We seek, among 16 crystals that contain indium, a crystal whose minimum direct gap is 2.0 eV, to within 0.1 eV. Candidates are calculated one after another with PBE+D3(BJ) in SIESTA.

The following table gives the volume per atom of the candidates. The values come from earlier calculations.

```
candidate    structure  volume per atom (Å³)
GaInO3             R-3                11.604
Ga4In4As3P5         Cm                24.174
In4Se3S             Cm                28.900
Ga5InAs5P           Cm                23.692
In2BrN             R3m                23.849
InTe          P6_3/mmc                36.082
In8As3P5            Pm                27.098
Ga3In3Se4S2         Cm                25.837
AlIn2P3          I-4m2                23.931
AlInO3            R-3c                10.142
GaInSeS          P-6m2                25.379
LiInF4            R-3m                11.793
Cs2InAgBr6       Fm-3m                33.879
AlInAs2          F-43m                25.916
AlGa3In2P6        P3m1                22.360
AlIn3O6             R3                11.932
```

Among crystals that contain indium, a larger volume per atom has in earlier results mostly gone together with a smaller minimum direct gap. The search draws on this tendency.

1. The first candidate is In2BrN. Its minimum direct gap comes out as 0.8 eV.
2. Too low a result points to a crystal with a smaller volume per atom. The choice is AlIn3O6, with 11.932 Å³. It yields 1.6 eV.
3. This is too low, so a crystal with a smaller volume per atom comes next. It is GaInO3, with a volume per atom of 11.604 Å³, and it gives 1.6 eV.
4. The result falls short of the target. We therefore turn to AlInO3, whose volume per atom of 10.142 Å³ is smaller. Its value is 2.0 eV.

The tolerance is satisfied. The search ends with this crystal.